The following question is considered: which of 13 crystals that contain niobium has a mean nearest-neighbour distance of 2.064 Å, within 0.020 Å? The mean nearest-neighbour distance is obtained with PBEsol in VASP, one candidate after another.

The table below lists the known mean atomic mass of each candidate.

| candidate | structure | mean atomic mass (u) |
|---|---|---|
| HfTaNb2O8 | Pmmm | 56 |
| Nb2CuSi2 | Immm | 61 |
| TiTa2Nb2N5 | C2/m | 67 |
| NbSi7C8 | Cm | 24 |
| NbFePb2O6 | P4/mmm | 66 |
| NbNF | Cmmm | 42 |
| Zr2HfNbO8 | Pmm2 | 48 |
| NbPt4W6Mo | Pm | 173 |
| Nb2VC3 | Immm | 45 |
| Nb4CN4 | I4/m | 49 |
| Nb6AlSiC4 | P-6m2 | 55 |
| Nb2O5 | C2/m | 38 |
| Ca2NbO4 | I4/mmm | 34 |

Among crystals that contain niobium, earlier results indicate that the mean nearest-neighbour distance is mostly larger where the mean atomic mass is higher. The candidates are selected with this in mind.

For the first candidate, Nb2CuSi2, the calculation gives 2.445 Å. A crystal with a lower mean atomic mass is needed because the last value is too high. The choice falls on NbSi7C8 (mean atomic mass 24 u), which gives 1.898 Å. From a straight line through the two most recent results, a mean atomic mass of about 35 u is expected to meet the target. The next candidate is Ca2NbO4, whose mean atomic mass of 34 u comes closest, and the result is 2.052 Å. The result lies within the tolerance of the target, so this is the crystal that was looked for, and the search is concluded after three runs.